This search looks among 14 crystals of space group P3m1 for a minimum direct gap of 0.60 eV within 0.10 eV. Candidates are taken one by one, and each is calculated with mBJ in VASP 6.6.1. The atomic positions and cell shapes had already been relaxed with PBEsol, not with the method used for these calculations. The table gives the known mean atomic mass of every candidate.

```
candidate	mean atomic mass (u)
SiC	20.0
Ga3As2P	65.0
Zn2TeS	72.6
ZnCdSe2	83.9
Mg2Zn3CdS6	45.8
Al3AsP2	36.3
LiAlS2	24.5
ZnHgTeSe	118.1
In3As2P	87.5
Al3SbAsP	51.4
MgZn2SeS2	49.7
Al3As2P	43.6
GaAl3As4	56.3
Mg3ZnSe2S2	45.0
```

The choice is guided by earlier results for crystals of space group P3m1, in which a higher mean atomic mass mostly goes with a smaller minimum direct gap.

1. The search begins with SiC, for which the minimum direct gap is 3.87 eV.
2. The result lies above the target, so we pick ZnHgTeSe, whose mean atomic mass of 118.1 u is higher. Its result is 0.57 eV.

This crystal therefore meets the target of 0.60 eV, and the search is complete.